Among 11 crystals that contain oxygen, one with a volume per atom of 11.34 Å³, within 0.20 Å³, is sought. Calculations with PBE+U in VASP 6.6.1 are run one candidate at a time.

The mean atomic mass is known for all candidates. It is listed below.

| candidate | mean atomic mass (u) |
|---|---|
| Mn3Sn2O9 (Cc) | 39.0 |
| Cs2VGe3O9 (P6_3/m) | 45.2 |
| Li3Mn2Ni5O12 (C2) | 28.0 |
| FeI2O6 (P2_1) | 45.1 |
| Sr2Nd2Mn3O10 (I4/mmm) | 46.4 |
| Fe2Te3O8 (C2/c) | 47.9 |
| SrHfNi2O6 (R-3c) | 47.9 |
| NaMn3Fe2O8 (R3m) | 30.5 |
| LiMn3CoO8 (R-3m) | 27.6 |
| Na5CrNi4O10 (R-3m) | 28.1 |
| CaVBO4 (Ccc2) | 23.7 |

For crystals that contain oxygen, earlier results link the mean atomic mass and the volume per atom. A higher mean atomic mass mostly means a larger volume per atom. The choice of candidates follows this rule.

The first candidate is Sr2Nd2Mn3O10. Its volume per atom comes out at 12.51 Å³. The value exceeds the target. Mn3Sn2O9, whose mean atomic mass is lower at 39.0 u, is calculated next. It gives 13.74 Å³. Against the rule of thumb, Mn3Sn2O9 gives a value further from the target. The mean atomic mass does not tell the whole story. We continue. Since the value is too high, we move to a lower mean atomic mass. The candidate is Na5CrNi4O10 (28.1 u), which gives 10.44 Å³. A straight line through the last two points suggests a mean atomic mass of about 31.1 u. The candidate left that comes nearest is NaMn3Fe2O8, with 30.5 u. It gives 11.51 Å³. The value fits the target within the tolerance. The search ends after four runs.